### Thickness of a film with (100) faces as a route to a target mean nearest-neighbour distance in TiCd (P4/nmm)

The question here is the thickness of a film with (100) faces at which TiCd (P4/nmm) attains a mean nearest-neighbour distance of 2.8080 Å, within 0.0002 Å, and it is answered by calculations with PBE in SIESTA 5.4.2. Runs could be performed at 5.7, 7.2, 8.6 and 10 Å and at no other settings.

At 5.7 Å, the first run yields 2.7910 Å. With the first run placed at the extreme end of the range and its result too low, the search could only move in one direction. 7.2 Å was therefore tried next, giving 2.7966 Å. The direction was right, the distance not. At 10 Å, further along, the value is 2.8085 Å. The target lies between the results at 7.2 Å and 10 Å, so the next run is at 8.6 Å, between the two. It gives 2.8079 Å. That result is within the tolerance, and no further runs were needed.